The aim was to find, among 9 crystals of space group Cm that contain oxygen, a crystal with an effective electron mass of 0.15 mₑ within 0.03 mₑ. Calculations used LDA in CP2K 2026.2, one candidate after another. Structural relaxation had been done with PBEsol before these calculations. For each candidate, the band gap is known from earlier calculations, as shown in the following table.

```
candidate	band gap (eV)
AlGaIn2O6	1.90
AlIn3O6	1.44
GaInO3	1.10
Mg3Zn5O8	1.39
Ga3InO6	1.72
LaAs3O8	1.70
Zn2Al3GaO8	2.28
LaY3O6	3.94
Mg3CdO4	1.22
```

The choice of candidates followed a trend from earlier results for crystals of space group Cm that contain oxygen. In these, the band gap and the effective electron mass mostly rise together.

We began with Mg3Zn5O8, which gives 0.22 mₑ. To lower the result, we chose Mg3CdO4, whose band gap is smaller (1.22 eV). This gives 0.28 mₑ. The result for Mg3CdO4 moved away from the target, against the rule of thumb. The band gap is not all that counts. To lower the result, we chose GaInO3, whose band gap is smaller (1.10 eV). This gives 0.17 mₑ. The result lies within the tolerance. This crystal is the one sought for a target of 0.15 mₑ, found after three runs.